# Searching crystals of space group I-4 for a desired transverse speed of sound

We searched 15 crystals of space group I-4 for a transverse speed of sound of 1.7 km/s (within 0.1 km/s). The transverse speed of sound of each candidate was computed in turn with PET-OMAD-S in UPET.

The volume per atom of each candidate is known from earlier calculations and is listed below.

| candidate | volume per atom (Å³) |
|---|---|
| ZnAl2Se4 | 23.53 |
| Si9C | 17.53 |
| AlInCu2Se4 | 22.66 |
| ZrSnSe4 | 30.30 |
| Al2CdTe4 | 31.64 |
| Mg2VGaP4 | 21.89 |
| SnSiO4 | 17.80 |
| AlAgSiSe4 | 23.72 |
| Cd2SiGeP4 | 21.51 |
| Li2AlInSe4 | 24.32 |
| ZnCuAgGeS4 | 19.48 |
| ZrSnS4 | 28.28 |
| AlInCu2Te4 | 28.34 |
| GaInCu2Se4 | 22.77 |
| Ga2CdS4 | 22.20 |

Earlier work on crystals of space group I-4 shows that their volume per atom and transverse speed of sound mostly move in opposite directions: a larger volume per atom tends to mean a lower transverse speed of sound. This informs our choice.

The first candidate is ZrSnSe4, with a transverse speed of sound of 0.9 km/s. This is too low, so we turn to a crystal with a smaller volume per atom: ZrSnS4, whose volume per atom is 28.28 Å³. It gives 1.4 km/s. Being below the target, this calls for a candidate with a smaller volume per atom. AlAgSiSe4, at 23.72 Å³, gives 2.0 km/s. From a linear estimate based on the last two results, the target corresponds to a volume per atom near 26.00 Å³. The closest remaining candidate is Li2AlInSe4 (24.32 Å³), which yields 1.9 km/s. In short, the search comes up empty. Judging by the results so far and the rule we followed, the wanted crystal should have a volume per atom between 24.32 Å³ and 28.28 Å³, but the candidates not yet computed all lie outside this range. The closest value we obtained was 1.9 km/s, for Li2AlInSe4.